**Which crystal to pick among crystals of space group P-4m2 for a target mean nearest-neighbour distance**

Among 12 crystals of space group P-4m2, the task is to find one with a mean nearest-neighbour distance of 2.661 Å, within 0.030 Å. Candidates were run with MACE-MPA-0 in MACE, one by one.

The table below gives the mean atomic mass of each candidate, which is known beforehand.

| candidate | mean atomic mass (u) |
|---|---|
| HfSnSe4 | 102.2 |
| ZrHf2TiO8 | 52.0 |
| NbInO4 | 45.3 |
| ZnCoTe2 | 94.9 |
| MgZnO2 | 30.4 |
| GaBAs2 | 57.6 |
| MnCdTe2 | 105.6 |
| ZrHf3Se8 | 104.9 |
| ZrHfTi2O8 | 41.1 |
| Zr2HfTiO8 | 44.7 |
| Al2Ni2CuIr | 71.2 |
| HfNbO4 | 55.9 |

Earlier results for crystals of space group P-4m2 show that those with a higher mean atomic mass mostly have a larger mean nearest-neighbour distance. This guides the choice of the next candidate. The first candidate is Al2Ni2CuIr, whose mean nearest-neighbour distance comes out at 2.460 Å. Since the value is too low, the next candidate should have a higher mean atomic mass. That is ZnCoTe2, at 94.9 u, and it yields 2.562 Å. The result lies below the target. We therefore moved to a higher mean atomic mass and tried HfSnSe4 (102.2 u), which gives 2.661 Å. This crystal is the one we were looking for, so the search stops here.